For TiCo2Sn (Heusler), which pressure gives a lattice parameter a of 6.0042 Å within 0.0030 Å? Calculations with MACE-MPA-0 in MACE 0.3.16 decide. Only the settings 0, 1.5, 3 and 4.5 GPa are available for calculation.

First run, at 0 GPa: 6.0564 Å. The value so far is too high. Since pressure usually shortens the lattice parameters, the next setting is 3 GPa, on the side this indicates. It gives 6.0212 Å. Estimate (straight line, last two runs): 4.4 GPa. Available setting closest to it: 4.5 GPa, with 6.0048 Å. This is within the tolerance, and the search ends.